Share of Sr replaced by Ca as a means of adjusting the mean nearest-neighbour distance of K2Ba3Sr3 (R3m)

The question was at which share of Sr replaced by Ca the mean nearest-neighbour distance of K2Ba3Sr3 (R3m) comes to 4.055 Å, within 0.020 Å. We answered it with PET-OMAD-S calculations in UPET. No setting other than 0, 33.3, 66.7 and 100 % is accessible to the calculations.

The initial run at 0 % resulted in 4.220 Å.

The search began at an extreme setting. That run gave a value above the target. All remaining candidates therefore lie on one side. The next run, at 33.3 %, gives 4.117 Å.

The last two runs define a straight line that meets the target at roughly 53 %. The nearest setting we could use was 66.7 %, and it gave 4.115 Å.

The direction was right, but the step too small. We therefore continued to 100 % and obtained 4.018 Å.

No available setting meets the tolerance. The results for 66.7 % and 100 %, two adjacent settings, lie on either side of 4.055 Å. The better of these is 100 %, giving 4.018 Å. Interpolating linearly between them, the target would be reached at about 87 %.